Selecting from crystals that contain sulfur by Young's modulus

Which of 10 crystals that contain sulfur has a Young's modulus of 109.2 GPa, within 4.0 GPa? The search answers this by calculating one candidate at a time with PBEsol in the unnamed plane-wave code.

The table shows the volume per atom for each candidate. These values were obtained in earlier calculations.

```
candidate,structure,volume per atom (Å³)
Ti2Ni3S2,R-3m,13.02
MgS,wurtzite,22.55
Cd4HgS5,Imm2,24.83
HfSiS,P4/nmm,16.18
WS3,P4/ncc,24.11
PtTeS,F-43m,24.69
Na3Y3Se2S4,P-1,23.03
Mg2ZnHgTe3S,Cm,29.35
Mg2SnS3,P-3m1,19.66
KTiS2,P-3m1,19.91
```

For crystals that contain sulfur, earlier results link volume per atom and Young's modulus. A higher value of one mostly comes with a lower value of the other. The choice of candidates follows this. A first calculation for KTiS2 yields a Young's modulus of 94.1 GPa. Too low a value calls for a smaller volume per atom. The next candidate is Mg2SnS3, at 19.66 Å³. The result is 100.5 GPa. This is below the target. The next crystal is HfSiS, whose volume per atom of 16.18 Å³ is smaller. It gives 243.3 GPa. This search found no crystal that meets the target of 109.2 GPa. After three runs, the expected volume per atom lies between 16.18 Å³ and 19.66 Å³. None of the candidates not yet tried has a value there. The closest result came from Mg2SnS3, at 100.5 GPa.